Searching over biaxial strain in the (0001) plane for a target density in TiSnPb2O6 (R3m)

Our question: at what biaxial strain in the (0001) plane does the density of TiSnPb2O6 (R3m) reach 8.45 g/cm³, within 0.02 g/cm³? We answer it with PET-OMAD-S calculations in UPET 0.3.1. We can only run the calculation at a fixed set of settings. These are -2, -1, 0, +1 and +2 %.

The first run is at 0 %. It gives 8.68 g/cm³.
We are too high at the moment. Recall that stretching a crystal usually lowers its density. This points us to +2 %, which gives 8.45 g/cm³.
That meets the tolerance. No further runs are needed.